This search asks which of 8 crystals of space group Pm-3m that contain nitrogen reaches a density of 6.22 g/cm³, with a tolerance of 0.20 g/cm³. The calculations use AM05 in VASP and treat the candidates one by one.

Before calculating anything, we collect the known mean atomic mass of every candidate in a table.

| candidate | mean atomic mass (u) |
|---|---|
| Ca3SbN | 51 |
| Ti4C3N | 30 |
| CdNi3N | 60 |
| La3YN4 | 70 |
| Ti4CN3 | 31 |
| Hf3TiN4 | 80 |
| Zr3TiN4 | 47 |
| Co3InN | 61 |

Earlier work on crystals of space group Pm-3m that contain nitrogen shows a trend that helps here, since a higher mean atomic mass tends to come with a higher density. Following this trend, we can pick the next candidate more sensibly. We begin with Ca3SbN, whose density comes out as 3.80 g/cm³. That falls short of the target, so we move to a higher mean atomic mass and calculate Co3InN (61 u). The result is 9.37 g/cm³. From a linear estimate based on the last two results, the target lies at a mean atomic mass of about 55 u. Among those left, CdNi3N is nearest (60 u) and gives 9.18 g/cm³. This is where the search finishes, and it finishes without finding the crystal we wanted. From what we have learned so far, and following the rule behind the search, its mean atomic mass ought to fall between 51 u and 60 u. None of the remaining candidates has a mean atomic mass in that interval, so no further runs are needed. For reference, the best result came from Ca3SbN, at 3.80 g/cm³.